Searching among crystals of four elements for a target maximum zone-centre phonon frequency without LO shift

Among 15 crystals of four elements, we search for one with a maximum zone-centre phonon frequency without LO shift of 407.34 cm⁻¹ within 20.00 cm⁻¹, calculating each candidate separately with PET-OMat-S in UPET 0.3.1.

Values of bulk modulus from earlier calculations are collected for all candidates in the following table.

<table>
<tr><th>candidate</th><th>structure</th><th>bulk modulus (GPa)</th></tr>
<tr><td>Al9CdFeMo</td><td>P-6m2</td><td>58.0</td></tr>
<tr><td>Cd3Hg3TeS5</td><td>P3m1</td><td>46.7</td></tr>
<tr><td>TaAl2W3Mo2</td><td>C2</td><td>211.3</td></tr>
<tr><td>HfTaSiGe</td><td>Pmn2_1</td><td>137.6</td></tr>
<tr><td>KBaV2O6</td><td>Fm-3m</td><td>159.3</td></tr>
<tr><td>BaSrZnAs2</td><td>P3m1</td><td>35.1</td></tr>
<tr><td>CoNiSiSn</td><td>P4mm</td><td>133.9</td></tr>
<tr><td>HfW3Si3Ge</td><td>Pm</td><td>196.5</td></tr>
<tr><td>Ta2NbMo2C5</td><td>I4/mmm</td><td>305.6</td></tr>
<tr><td>CoCu2Pt2Rh</td><td>Pmm2</td><td>190.9</td></tr>
<tr><td>GaCuHg2S4</td><td>I-4</td><td>60.3</td></tr>
<tr><td>HfTi2CN2</td><td>Immm</td><td>247.0</td></tr>
<tr><td>Cd6Te3SeS2</td><td>P31m</td><td>40.5</td></tr>
<tr><td>Al5GaSb4P2</td><td>Cm</td><td>55.8</td></tr>
<tr><td>Ti2NiIrSi4</td><td>Pm</td><td>155.8</td></tr>
</table>

Earlier results for crystals of four elements show that those with a higher bulk modulus mostly have a higher maximum zone-centre phonon frequency without LO shift. This was used to guide the choice of the next candidate.

HfW3Si3Ge is calculated first, with a result of 450.03 cm⁻¹. Because this is too high, we move to a lower bulk modulus and calculate KBaV2O6, whose bulk modulus is 159.3 GPa. This gives 479.84 cm⁻¹. KBaV2O6 moves the result away from the target instead of closer, so other factors besides the bulk modulus matter. The search goes on. Since the value is too high, the next candidate is HfTaSiGe, with a lower bulk modulus of 137.6 GPa. Its result is 397.83 cm⁻¹. This crystal meets the target within the tolerance, which ended the search after three runs.